A prescribed Fermi velocity for LaHg2 (P6/mmm) and the biaxial strain in the (0001) plane required to reach it

The aim is to find the biaxial strain in the (0001) plane that brings the Fermi velocity of LaHg2 (P6/mmm) to 4.631 ×10⁵ m/s, within 0.060 ×10⁵ m/s. This is done by a sequence of calculations with PBE in the unnamed plane-wave code. The settings open to calculation are restricted to -3, -2, -1 and 0 %.

A value of 5.057 ×10⁵ m/s results from the first run, at 0 %.

A value that is too high was obtained in the first run, which used the end point of the range of settings. The remaining settings all lie on one side of it, and −1 % is taken next. It gives 4.816 ×10⁵ m/s.

A straight line drawn through the last two points meets the target at about −1.8 %. The next run is carried out at the nearest available setting, −2 %, with the result 4.520 ×10⁵ m/s.

Between −2 % and −1 %, which are adjacent among the available settings, the result passes through the target of 4.631 ×10⁵ m/s. Neither setting, however, gives a value within the tolerance. The nearest value, 4.520 ×10⁵ m/s, is found at −2 %, and a straight line between the two results meets the target at about −1.6 %.